This search covers 13 crystals of three elements. The target is a shear modulus of 97 GPa, within 3 GPa, calculated with SevenNet-0 in SevenNet 0.13.0 for one candidate at a time. Values of volume per atom from prior calculations are available for all candidates:

```
candidate  structure  volume per atom (Å³)
Rh2SiGe       Pmc2_1                 14.72
Nb2SiS          Imm2                 16.49
NbSi7C8           Cm                 10.92
ZrVGe4          F222                 16.57
AlCo2Mo       P4/mmm                 12.29
Ge2SnN4           Cc                 12.92
BeNiPt2       P4/mmm                 12.78
FeNi2Pt         Pmm2                 12.25
NbNiSi        P4_222                 15.59
InCu3O2         Pmma                 14.89
HfTiN2         P-6m2                 10.71
Ni2CuS4       spinel                 15.52
Co6Ni5Ru3       P3m1                 11.68
```

Earlier results for crystals of three elements show that those with a larger volume per atom mostly have a lower shear modulus. This guides the choice of candidates.

First, Rh2SiGe is calculated, giving 42 GPa. The result falls short of the target, so the search turns to a smaller volume per atom. With HfTiN2, whose volume per atom is 10.71 Å³, the value is 120 GPa. Drawing a straight line through the two latest results gives a volume per atom of about 11.89 Å³. Co6Ni5Ru3, with 11.68 Å³, is closest among those left and yields 55 GPa. From a straight line through the last two points, a volume per atom of about 11.05 Å³ is expected to meet the target. NbSi7C8 comes closest at 10.92 Å³ and gives 99 GPa. With the target at 97 GPa, this result is close enough, and the search concludes with this crystal.